### Finding the strain along [010] under uniaxial stress that gives Al2In2P3N (Pmm2) the wanted mean nearest-neighbour distance

For Al2In2P3N (Pmm2), we look for the strain along [010] under uniaxial stress at which the mean nearest-neighbour distance comes to 2.198 Å, allowing 0.001 Å either way. We use r2SCAN in the unnamed code for each calculation. We can only run the calculations at the following settings: -3, -1.5, 0, +1.5 and +3 %. Values in between are not available.

Our first run is at −1.5 %. It gives 2.204 Å.

The value so far is too high. Since stretching a crystal usually moves its atoms apart, the next run uses −3 %, and it gives 2.198 Å.

That meets the target: at −3 %, the value is 2.198 Å. We needed two runs to get here.